This work finds, by PET-MAD-S 1.6 calculations with UPET, the biaxial strain in the (001) plane for which the volume per atom of SiGeSn2 (Pmm2) equals 28.20 Å³ to within 0.03 Å³. Within this study, simulations are restricted to -0.75, 0, +0.75 and +1.5 %.

At 0 %, the initial calculation yields 27.99 Å³.

Because stretching a crystal usually gives it more volume, a result that is too low points to +0.75 % as the next setting. This run gives 28.22 Å³.

This lies within the tolerance of the target, so the search ends after two runs.